For Zn3Hg2PbSe6 (Cm), the share of Se replaced by As is sought at which the maximum gap near the Fermi level comes to 1.00 eV within 0.01 eV. The runs use PBE in GPAW 26.7.0. Calculations are available only at the following settings: 0, 5.56, 8.33 and 16.67 %.

At 16.67 %, the first run yields 0.61 eV. Because the first setting lay at the limit of the range and the value came out too low, only one side is left to search. The run at 5.56 % gives 1.00 eV. With this value inside the tolerance, the search is complete after two runs.